# Identification of a crystal with a specified band gap among crystals that contain zinc

mBJ calculations in VASP are used to identify, among 9 crystals that contain zinc, a crystal whose band gap equals 6.313 eV within 0.100 eV. One candidate is calculated at a time. Prior to these calculations, all structures were relaxed with r2SCAN. The mean atomic mass of each candidate, known beforehand, is listed below.

| candidate | structure | mean atomic mass (u) |
|---|---|---|
| MgZnIn4O8 | F-43m | 48.35 |
| ZnCdTe2 | P3m1 | 108.25 |
| MgZnCd2Se4 | P1 | 78.80 |
| MgZnGa4O8 | F-43m | 35.47 |
| ZnIn4CdSe8 | C2 | 90.63 |
| Mg3Zn2CdS6 | Pm | 42.37 |
| ZnCdO2 | Pmc2_1 | 52.45 |
| MgSc4ZnO8 | F-43m | 28.39 |
| MgZnAl4O8 | F-43m | 23.26 |

Candidates are selected on the basis that, for crystals that contain zinc, earlier results mostly link a higher mean atomic mass with a smaller band gap.

The first candidate, MgSc4ZnO8, yields a band gap of 5.052 eV.

A lower mean atomic mass is sought next because the value is too low, and MgZnAl4O8, with a mean atomic mass of 23.26 u, gives 6.298 eV.

The target of 6.313 eV is thus met by this crystal, and no further candidates were examined.